Target formation energy among crystals of space group P4/nmm that contain silicon

Which of 13 crystals of space group P4/nmm that contain silicon has a formation energy of -0.7032 eV/atom, within 0.0200 eV/atom? Formation energy is calculated for one candidate at a time with SevenNet-0 in SevenNet.

Table: mean nearest-neighbour distance per candidate, from earlier calculations.

| candidate | mean nearest-neighbour distance (Å) |
|---|---|
| LaCoSi | 2.570 |
| CoSiGe | 2.374 |
| NbSiC | 2.002 |
| MnAlSi | 2.430 |
| NiSiGe | 2.410 |
| YTiSi | 2.795 |
| TiMnCo4Si2 | 2.441 |
| Th2SiGeTe2 | 3.083 |
| Mn2Al2SiGe | 2.472 |
| YFeSi | 2.520 |
| YMnSi | 2.596 |
| YMoSi | 2.718 |
| PdSi | 2.467 |

Earlier results for crystals of space group P4/nmm that contain silicon show that those with a larger mean nearest-neighbour distance mostly have a lower formation energy. This guides the choice of candidates.

First calculated: TiMnCo4Si2, with a formation energy of -0.5821 eV/atom.

Since the value is above the target, LaCoSi is chosen for its larger mean nearest-neighbour distance (2.570 Å). Result: -0.7110 eV/atom.

Search complete: this crystal meets -0.7032 eV/atom.